## Choosing the biaxial strain in the (0001) plane for a set in-plane stress in TaNbN2 (P-6m2)

Wanted is the biaxial strain in the (0001) plane at which the in-plane stress of TaNbN2 (P-6m2) comes to -15.7 GPa, give or take 1.0 GPa. The answer comes from calculations with PBE in GPAW. The available settings are limited to -2, -1, +1 and +2 %.

The first run, at -1 %, gives -7.8 GPa. So far the value is too high. It is known that more stretching needs more tensile stress. This points to -2 % as the next setting. The result is -16.1 GPa. The result is close enough to the target. No further runs are needed. For exactly -15.7 GPa, interpolation between the runs gives about -1.95 %.